Finding the share of Co replaced by Ni that gives Ti3Co3Si2Ge (P-6) the right lattice parameter a

The question is which share of Co replaced by Ni gives Ti3Co3Si2Ge (P-6) a lattice parameter a of 6.0432 Å, within a tolerance of 0.0040 Å. Each step is a calculation with PBEsol, carried out in Quantum ESPRESSO. Because runs can only be performed at 0, 33.3, 66.7 and 100 %, the question comes down to choosing among these settings.

The first run, at 0 %, gives 6.0115 Å. Since the opening run was already at an extreme setting and fell short, the search could only move in one direction from there. It turned next to 33.3 %, which yields 6.0446 Å. The run at 33.3 % gives 6.0446 Å, close enough to 6.0432 Å. The search is complete.